Which biaxial strain in the (0001) plane gives VNiF (R3m) a volume per atom of 11.329 Å³? The tolerance is 0.020 Å³. Runs with PBE in VASP 6.6.1 settle this. Runs are available only at the following settings: -2.25, -1.5, -0.75 and 0 %.

Run one is at 0 %. It gives 11.578 Å³. The value so far is too high. It is known that stretching a crystal usually gives it more volume. The next setting is chosen on the side this points to. That setting is −0.75 %. It gives 11.452 Å³. By a linear estimate, the target lies near −1.48 %. The next run uses −1.5 %, which is nearest. It gives 11.331 Å³. This value counts as a match for the target of 11.329 Å³. The search ends here.